At which biaxial strain in the (0001) plane does Zn2SiSnO6 (R3) have a density of 5.913 g/cm³? A deviation of up to 0.020 g/cm³ is accepted. The search uses rigid-ion Morse calculations run in LAMMPS 22 Jul 2025. Runs are possible only at the following settings: -2.4, -1.2, 0, +1.2 and +2.4 %.

At 0 %, the first run gives 6.126 g/cm³. The last result was too high. It follows from physics that stretching a crystal usually lowers its density. The search accordingly proceeds to +1.2 %. The run gives 6.017 g/cm³.

A straight line through the last two runs reaches the target at about +2.3 %. The nearest available setting is +2.4 %. It gives 5.904 g/cm³. This matches the target of 5.913 g/cm³ closely enough. The search ends.